# Finding the biaxial strain in the (0001) plane at which PtRh (R-3m) reaches a target density

The goal is to find the biaxial strain in the (0001) plane that brings the density of PtRh (R-3m) to 17.14 g/cm³, with a tolerance of 0.03 g/cm³. Each run is a PET-MAD-S 1.6 calculation in UPET 0.3.1. The available runs cover -1.6, -0.8, 0, +0.8 and +1.6 %, and no other settings.

Starting at 0 %, we obtain 16.99 g/cm³. So far the value is too low. Since stretching a crystal usually lowers its density, the next run uses −1.6 %, which gives 17.32 g/cm³.

A linear estimate based on the last two runs points to about −0.73 %. We take the nearest available setting, −0.8 %, which gives 17.16 g/cm³. This is within the tolerance, so the search ends here.